### The strain along [001] under uniaxial stress at which Li2TiNiS4 (P2/m) reaches a chosen density

The density of Li2TiNiS4 (P2/m) depends on the strain along [001] under uniaxial stress, and the task is to find the setting at which it equals 3.261 g/cm³ within 0.004 g/cm³. All calculations use PET-OMat-S in UPET. Only the settings -2, -1, 0, +1 and +2 % are available for the runs.

The search begins at 0 %, where the result is 3.238 g/cm³. Stretching a crystal usually lowers its density, as is known from physics. With the current value too low, this fixes the side on which the next setting lies, and −2 % was therefore run. Its result was 3.279 g/cm³. By a linear estimate from the two most recent runs, the target lies at about −1.1 %. The calculation at the nearest available setting, −1 %, gives 3.260 g/cm³. This result lies close enough to the target, so no further runs are needed.